Question: at which strain along [010] under uniaxial stress does the band gap of Zn6TeSe3S2 (Cm) reach 0.821 eV, within 0.020 eV? Calculations with PBEsol in GPAW answer it. The set of possible settings is fixed. It consists of -3.6, -2.4, -1.2 and 0 %.

The first run is at −2.4 %. It gives 0.885 eV. This is too high. One run does not show the direction. A second run at −3.6 % gives 0.772 eV. No setting reaches 0.821 eV within the tolerance. The two neighbouring settings −3.6 % and −2.4 % give results on either side of it. Of these, −3.6 % is closer, with 0.772 eV. Drawing a straight line between the results gives roughly −3.1 %.